Which of 12 crystals that contain sulfur has a volume per atom of 25.2 Å³ within 0.3 Å³? Candidates calculated in turn with r2SCAN using VASP 6.6.1. Mean atomic mass is available for every candidate:

```
candidate   structure  mean atomic mass (u)
Ga2S3            C2/m                  47.1
Mg2SeS           R-3m                  39.9
ZrS2           Pca2_1                  51.8
Hg4Sn2TeS5       P3m1                 110.6
Hf2As2S         P-3m1                 107.8
Li2ScInS4      P222_1                  37.7
BaHfS3           Pnma                  82.4
Na2HgS2        I4/mmm                  62.1
WMoS6            P4mm                  59.0
BiSbS3           Immm                  85.4
Mg2ZnGe3S6       P2/m                  43.7
NbSnS2       P6_3/mmc                  68.9
```

Previous results for crystals that contain sulfur: higher mean atomic mass, mostly larger volume per atom. Used to order the candidates.

Start with BaHfS3: 24.5 Å³. This is too low, so the next candidate has a higher mean atomic mass: BiSbS3, with 85.4 u. It gives 25.4 Å³. This crystal fits. No further candidates checked.